### Setting the mean nearest-neighbour distance of Si3C (P-4m2) by adjusting the pressure

Using PBE in the unnamed plane-wave code, we look for the pressure that brings the mean nearest-neighbour distance of Si3C (P-4m2) to 2.0495 Å, within 0.0020 Å. Any answer must be taken from the settings that can actually be run, which are 0, 3, 6 and 9 GPa.

Starting at 0 GPa, the result is 2.0679 Å.

As pressure usually brings the atoms closer together, and the result so far is too high, 3 GPa is tried next. It yields 2.0508 Å.

That is close enough to the target of 2.0495 Å, and the search stops after two runs.